## Tuning the density of ZrCu2P2 (P-3m1) by strain along [0001] under uniaxial stress

For ZrCu2P2 (P-3m1), the strain along [0001] under uniaxial stress is sought at which the density equals 6.244 g/cm³ to within 0.007 g/cm³. The runs use LDA in CP2K. Calculations can be done at -2.4, -1.2, 0, +1.2 and +2.4 % and at no other setting.

At 0 %, the first run gives 6.320 g/cm³. It is known that stretching a crystal usually lowers its density. With the current value too high, the search continues at +1.2 %, which yields 6.283 g/cm³. By a linear estimate from the last two runs, the target lies at about +2.5 %. The next run is at +2.4 %, the nearest available setting, and gives 6.248 g/cm³. This agrees with 6.244 g/cm³ to within the tolerance, and the search is complete.